Finding a crystal with a chosen volume per atom among crystals that contain lithium

This section describes a search over 12 crystals that contain lithium. The target is a volume per atom of 24.155 Å³, with a tolerance of 0.600 Å³, and each volume per atom is computed with PET-MAD-S 1.6 in UPET, one candidate at a time. The mean atomic mass is known beforehand for all candidates and is given in the following table.

| candidate | structure | mean atomic mass (u) |
|---|---|---|
| Li3In2Bi2 | C2/m | 95 |
| Li2GeF6 | P321 | 22 |
| Li2SnPbI6 | P4/mmm | 110 |
| Ca4Li2CdAg | R-3m | 49 |
| Li2WGeSe6 | R3 | 74 |
| BaSrLi2F6 | P4/mmm | 35 |
| LiLa2TaO6 | P2_1/c | 56 |
| Li2MgPb | P6_3/mmc | 61 |
| Li3Hg | Fm-3m | 55 |
| Li7Ag2N3 | R-3m | 26 |
| Li2ZnAl | Heusler | 27 |
| Li2MgCd | Heusler | 38 |

Earlier results for crystals that contain lithium show that those with a higher mean atomic mass mostly also have a larger volume per atom. We used this to guide the choice of candidates.

1. The search begins with LiLa2TaO6. Its volume per atom is 12.784 Å³.
2. To bring the value up, we take Li3In2Bi2, which has a higher mean atomic mass (95 u). This gives 24.073 Å³.

This crystal is the one the search was after. Finding it took two runs in total.